Setting the transverse strain of GaSb (zinc blende) by adjusting the strain along [111] under uniaxial stress

Which strain along [111] under uniaxial stress brings the transverse strain of GaSb (zinc blende) to 0.68 %, within 0.06 %? PET-OMAD-S calculations in UPET give the answer. We can run at -3, -1.5, +1.5 and +3 % only.

The first run, at -1.5 %, gives 0.32 %.

The value so far is too low. Since a crystal that is stretched in one direction usually shrinks across it, the next run uses -3 %, which gives 0.66 %. That is close enough to the target of 0.68 %, and the search stops after two runs.